**SbNO (I2_12_12_1): adjusting the strain along [001] under uniaxial stress to set the volume per atom**

Runs with HSE06 in the unnamed code were used to locate the strain along [001] under uniaxial stress at which the volume per atom of SbNO (I2_12_12_1) equals 20.36 Å³ to within 0.02 Å³. We can run the calculations at -4.5, -3, -1.5 and 0 % and at no other setting.

At -1.5 %, the first calculation gives 20.46 Å³.

So far the value is too high. The next setting follows from the fact that stretching a crystal usually gives it more volume, which points to -4.5 %. Its result is 20.25 Å³.

Drawing a straight line through the last two results gives roughly -2.9 %. The next run is at -3 %, the nearest available setting, and gives 20.36 Å³.

That meets the target within the tolerance, and the search ends there.

The runs from the description above, listed in the order they were done:

```
strain (%)  volume per atom (Å³)
-1.5                       20.46
-4.5                       20.25
-3                         20.36
```